**Finding the pressure for a set density in BiSbTe2O2 (Cmmm)**

Runs with PBE in the unnamed code determine the pressure at which BiSbTe2O2 (Cmmm) has a density of 7.521 g/cm³, within 0.030 g/cm³. Only the settings 0, 1.5, 3, 4.5 and 6 GPa are available for this search.

Starting at 0 GPa, the calculation gives 6.964 g/cm³. So far the result is too low, and pressure raises the density. The next run therefore uses 3 GPa and yields 7.272 g/cm³. A straight line through the two latest results meets the target near 5.4 GPa. The closest available setting is 6 GPa, which gives 7.539 g/cm³. This result is close enough to 7.521 g/cm³, and the search ends after three runs.

The following table gives all runs in the order in which they were made.

```
pressure (GPa)  density (g/cm³)
0                         6.964
3                         7.272
6                         7.539
```